## Finding the biaxial strain in the (001) plane that gives Ti2NiPd3Ge3 (Amm2) a chosen volume per atom

At which biaxial strain in the (001) plane does Ti2NiPd3Ge3 (Amm2) have a volume per atom of 14.809 Å³, within 0.020 Å³? Calculations with PET-MAD-S 1.6 in UPET provide the answer. Runs exist for -2.25, -1.5, -0.75 and 0 % and for no other settings, so the question has to be answered on this grid.

A first calculation at -0.75 % yields 15.000 Å³.

Our current result is too high. We know from physics that stretching a crystal usually gives it more volume. This points to -1.5 % as the next setting, and the calculation gives 14.893 Å³.

The linear estimate from the last two runs is about -2.09 %. The nearest available setting is -2.25 %, and there the value is 14.801 Å³.

This is within the tolerance of the target, so the search ends here.

The table below lists every run described above, in the order in which it was made.

```
strain (%),volume per atom (Å³)
-0.75,15.000
-1.5,14.893
-2.25,14.801
```